The task is to find, among 15 crystals of space group P3m1, a crystal whose density lies within 0.300 g/cm³ of 6.376 g/cm³. Candidates are calculated one after the other with r2SCAN+SOC in the unnamed code. Each candidate's mean atomic mass is known beforehand and is shown in the following table.

```
candidate  mean atomic mass (u)
Ge3Sn2C                      78
AlIn3As3N                    76
Ti2AlCu                      47
Si2Ge3C                      48
Zr2Ta2CN                     95
CuAuPdSn2                   121
Ta2Nb2CN                     96
Si11Ge                       32
ZrHf2VN4                     69
Sc3Ga5N8                     37
Si2SnC5                      29
Ta2V2CN                      82
Ta2GeC                      112
ZrCdSeC                      74
Ga3SbN4                      48
```

Among crystals of space group P3m1, a higher mean atomic mass has mostly gone with a higher density in earlier results, and the search uses this as a guide.

Starting with Zr2Ta2CN, the calculation gives 10.540 g/cm³. The result is too high. Turning to a lower mean atomic mass, the next candidate is Ga3SbN4 (48 u), which gives 6.221 g/cm³. The crystal therefore meets the condition, and no further candidates need to be checked.